Among 10 point defects in crystals that contain oxygen, we search for one with a change in volume per atom of 1.14 %, within 0.08 %. Candidates are calculated one at a time with PBEsol in VASP. From earlier calculations, the candidates have the following distances to the site's neighbours.

```
candidate	crystal structure	defect	mean distance to neighbours (Å)
YAlO3	R-3c	25% Cd	2.1989
BaSnO3	cubic perovskite	Y-doped, cell of 35 atoms	2.7700
TiNbO4	Imm2	12.5% N	1.9535
ScAl2InO6	R3	Co-doped, cell of 40 atoms	1.9286
Ba2CoWO6	Fm-3m	Mg-doped, cell of 40 atoms	2.0841
La2O3	P-3m1	Sr-doped, cell of 30 atoms	2.6037
KLaIrO4	I4mm	5% N	1.9462
KLaTi2O6	Amm2	8.33% F	2.1408
SrAs2O6	P-31m	Si-doped, cell of 27 atoms	1.7935
TaBO4	I4_1/amd	Mo-doped, cell of 36 atoms	2.0538
```

Earlier results for point defects in crystals that contain oxygen show that those with a larger distance to the site's neighbours mostly have a larger change in volume per atom, which guides the choice. Co-doped ScAl2InO6 comes first and gives -0.28 %. To raise the result, Mo-doped TaBO4 is chosen for its larger distance to the site's neighbours of 2.0538 Å. It gives -0.09 %. Too low, so we move to a larger distance to the site's neighbours: YAlO3 with 25% Cd, with 2.1989 Å, gives 11.96 %. Linear estimation from the last two results suggests a distance to the site's neighbours near 2.0686 Å. Among the remaining crystals, Mg-doped Ba2CoWO6 with 2.0841 Å is closest and gives 0.50 %. A linear estimate from the last two results gives a distance to the site's neighbours of about 2.0905 Å. The closest remaining candidate, KLaTi2O6 with 8.33% F at 2.1408 Å, yields 1.22 %. This lies within tolerance, so this crystal is the one sought.